For Ga2B2PN3 (Pmm2), the pressure that gives a volume per atom of 10.156 Å³, within 0.040 Å³, is sought with PBE+D3(BJ) calculations in Quantum ESPRESSO. Available settings for runs: 0, 2, 4, 6 and 8 GPa, and none in between.

Run one: 0 GPa, with 11.042 Å³.

The value so far is too high. Since pressure lowers the volume per atom, the next run uses 2 GPa, which gives 10.744 Å³.

The last two runs, joined by a straight line, point to about 5.9 GPa. 6 GPa is the closest available and gives 10.310 Å³.

A straight line through the last two runs reaches the target at about 7.4 GPa. The nearest available setting, 8 GPa, gives 10.156 Å³.

That meets the target of 10.156 Å³ within tolerance. The search stops here, after four runs.